Finding a target maximum zone-centre phonon frequency without LO shift among crystals that contain oxygen

Sought here is a crystal among 14 crystals that contain oxygen with a maximum zone-centre phonon frequency without LO shift of 663.57 cm⁻¹, within 20.00 cm⁻¹. Values come from r2SCAN+D3(BJ) in the unnamed plane-wave code, one candidate at a time.

Listed below: the known mean atomic mass of all candidates.

<table>
<tr><th>candidate</th><th>structure</th><th>mean atomic mass (u)</th></tr>
<tr><td>Sr2ScTaO6</td><td>C2/c</td><td>49.7</td></tr>
<tr><td>AlAgO2</td><td>P6_3/mmc</td><td>41.7</td></tr>
<tr><td>KHf2BiO6</td><td>C2/m</td><td>70.1</td></tr>
<tr><td>MgP2O6</td><td>C2/m</td><td>20.2</td></tr>
<tr><td>TaNbIn2O8</td><td>P2</td><td>52.6</td></tr>
<tr><td>MgSb2O6</td><td>C2/m</td><td>40.4</td></tr>
<tr><td>PH13C16O2</td><td>P-1</td><td>8.4</td></tr>
<tr><td>SiGeO4</td><td>I4_1/a</td><td>27.5</td></tr>
<tr><td>LuYIn2O6</td><td>Imm2</td><td>59.0</td></tr>
<tr><td>La2MgSiO6</td><td>R-3</td><td>42.6</td></tr>
<tr><td>TeO2</td><td>Aea2</td><td>53.2</td></tr>
<tr><td>LuYAl2O6</td><td>Imm2</td><td>41.4</td></tr>
<tr><td>Si3CO8</td><td>C2/m</td><td>18.7</td></tr>
<tr><td>Mg2SiO4</td><td>P-3m1</td><td>20.1</td></tr>
</table>

The choice is guided by earlier results for crystals that contain oxygen: where the mean atomic mass is higher, the maximum zone-centre phonon frequency without LO shift is mostly lower.

1. Starting with SiGeO4 gives 902.26 cm⁻¹.
2. That is too high, so a crystal with a higher mean atomic mass is next: LuYAl2O6, whose mean atomic mass is 41.4 u. It gives 787.56 cm⁻¹.
3. Linear estimate: a mean atomic mass near 56.4 u. The closest remaining candidate is LuYIn2O6 at 59.0 u, which yields 664.58 cm⁻¹.

This crystal is the one sought, matching 663.57 cm⁻¹. The search ends after three runs.